**Selecting from crystals that contain phosphorus by Debye temperature**

Which of 10 crystals that contain phosphorus has a Debye temperature of 380.11 K, within 10.00 K? We calculate the Debye temperature candidate by candidate with PBEsol in Quantum ESPRESSO.

The table below lists the volume per atom of each candidate from earlier calculations.

| candidate | structure | volume per atom (Å³) |
|---|---|---|
| Al3In2As3P2 | R3m | 23.8 |
| Ga2PN | P-4m2 | 15.4 |
| AlBP2 | P-4m2 | 15.7 |
| AlGa3P4 | P-4m2 | 20.2 |
| Al2GaSbP2 | Imm2 | 22.9 |
| In2BP3 | Imm2 | 19.8 |
| Al2BAsP2 | Imm2 | 18.0 |
| NbP | WC type | 15.6 |
| Al3AsP2 | Imm2 | 21.2 |
| ScPO4 | Cmmm | 9.5 |

Among crystals that contain phosphorus, a larger volume per atom has mostly gone together with a lower Debye temperature in earlier results, and the search makes use of this. Candidate one is Ga2PN, which yields 485.74 K. To lower the result, we pick In2BP3, whose volume per atom is larger at 19.8 Å³. The calculation gives 387.25 K. With its value inside the tolerance around the target of 380.11 K, this crystal completes the search after two runs.